This section finds the biaxial strain in the (001) plane that gives Hf2N (rutile) a mean nearest-neighbour distance of 2.2266 Å, within 0.0003 Å. All runs used PBEsol as implemented in VASP. Only 0, +1.2, +2.4 and +3.6 % are available as settings for the runs.

We started at 0 %. This gives 2.2100 Å. It is known that stretching a crystal usually moves its atoms apart. The result so far was too low, so the next setting was +1.2 %. This gave 2.2239 Å. The step was in the right direction but too short. A run at +2.4 % gives 2.2259 Å. We went further in the same direction, to +3.6 %. This gives 2.2266 Å. This meets the target within the tolerance. The search required four runs.